**Screening crystals that contain scandium for a given band gap**

Sought: a crystal among 11 crystals that contain scandium with a band gap of 0.622 eV, to within 0.060 eV. Calculations use revPBE in FLEUR, one candidate after another. The structures used here had earlier been relaxed with r2SCAN. The mean atomic mass of each candidate is already known:

```json
[
  {"candidate": "Ba2ScNbO6 (P4/mmm)", "mean atomic mass (u)": 50.85},
  {"candidate": "ScNbPb2O6 (P4/mmm)", "mean atomic mass (u)": 64.83},
  {"candidate": "Ca2ScNbO6 (P4/mmm)", "mean atomic mass (u)": 31.40},
  {"candidate": "YScGaN3 (Imm2)", "mean atomic mass (u)": 40.93},
  {"candidate": "ScAl2InAs4 (P4/mmm)", "mean atomic mass (u)": 64.18},
  {"candidate": "YScAlN3 (Imm2)", "mean atomic mass (u)": 33.81},
  {"candidate": "ScTaS2 (P-6m2)", "mean atomic mass (u)": 72.51},
  {"candidate": "Mg2ScNbO6 (P4/mmm)", "mean atomic mass (u)": 28.25},
  {"candidate": "YScInN3 (Imm2)", "mean atomic mass (u)": 48.45},
  {"candidate": "ScAuGe (P6_3mc)", "mean atomic mass (u)": 104.85},
  {"candidate": "Sc2O3 (R-3c)", "mean atomic mass (u)": 27.58}
]
```

Earlier results for crystals that contain scandium show that those with a higher mean atomic mass mostly have a smaller band gap, and this guides the choice.

1. Ca2ScNbO6 comes first. Its band gap is 1.464 eV.
2. That lies above the target. Choosing a higher mean atomic mass leads to YScInN3, at 48.45 u, which gives 1.227 eV.
3. Too high, so the search moves to a higher mean atomic mass. ScAl2InAs4, at 64.18 u, gives 0.000 eV.
4. By a straight line through the last two results, the target lies at a mean atomic mass of roughly 56.21 u. Next is Ba2ScNbO6 (50.85 u), with a result of 0.641 eV.

This crystal meets the target within the tolerance, which ends the search.